Question: which of 15 crystals that contain germanium has an effective hole mass of 0.5 mₑ, within 0.1 mₑ? We calculate the effective hole mass one candidate at a time, using LDA in CP2K. The crystal structures were relaxed beforehand with r2SCAN. Earlier calculations cover the band gap of each candidate. The values are collected in this table.

| candidate | band gap (eV) |
|---|---|
| Si3Ge2SnN8 (Pm) | 2.747 |
| Zn4SiGeSn2N8 (P1) | 1.487 |
| Si8Ge7C (C2) | 0.350 |
| Cs4GeSnICl11 (Cm) | 1.504 |
| MgZnGe2O4 (Cm) | 1.151 |
| Si7GeSn2 (Cm) | 0.309 |
| Ge3N4 (P31c) | 2.389 |
| ZrZn4SiGeSnN8 (P1) | 1.919 |
| Si3Ge3N8 (Pm) | 3.560 |
| GeSn3O8 (Pmmm) | 0.558 |
| Si4Ge5Sn (Cm) | 0.306 |
| TiGeO3 (Amm2) | 1.846 |
| ZrSi3GeSnN8 (R3m) | 0.991 |
| Si7Ge3 (R3m) | 0.529 |
| Zr3Ge3N8 (C2) | 1.503 |

Earlier results for crystals that contain germanium show a trend. Those with a larger band gap mostly have a larger effective hole mass. We use this to guide the choice.

First up is Zr3Ge3N8, with an effective hole mass of 1.0 mₑ. This is too high. So we pick a crystal with a smaller band gap: Si7Ge3, at 0.529 eV. It gives 0.2 mₑ. A straight line through the last two results puts the target at a band gap of about 0.894 eV. Of the remaining candidates, ZrSi3GeSnN8 comes nearest (0.991 eV). It gives 0.5 mₑ. This crystal matches the target within the tolerance. The search is done.